**Finding a crystal with a wanted c-axis phonon-limited resistivity at 300 K among crystals of space group P3m1**

This part looks for a crystal among 11 crystals of space group P3m1 whose c-axis phonon-limited resistivity at 300 K is 55.74 μΩ cm, with a tolerance of 2.00 μΩ cm. Candidates are calculated one after the other with r2SCAN, using the unnamed plane-wave code.

The following table shows the Drude plasma energy of the candidates, which is known from earlier calculations.

```
candidate  Drude plasma energy (eV)
Cu3AgPt2                       7.06
ZrNbSi                         4.43
NiTeSe                         4.35
Ta2NbCN2                       3.99
AlGa2AsN2                      2.54
PtTeSe                         2.47
PdTeSe                         4.70
Al3NiIrRu                      4.56
NiAuSnSb                       5.91
VMoC                           5.24
In2AuPd2                       6.54
```

Among crystals of space group P3m1, the c-axis phonon-limited resistivity at 300 K has mostly been found to decrease as the Drude plasma energy becomes higher in earlier results, so this helped decide which candidate to try next.

Starting with VMoC, the c-axis phonon-limited resistivity at 300 K comes out as 10.41 μΩ cm.

This is too low, so the next candidate has a lower Drude plasma energy: NiTeSe, with 4.35 eV. It gives 26.01 μΩ cm.

A straight line through the two latest results points to a Drude plasma energy near 2.65 eV. The remaining candidate closest to this is AlGa2AsN2 (2.54 eV). The calculation yields 56.65 μΩ cm.

The result is within the tolerance, which means this crystal is the answer, found after three runs.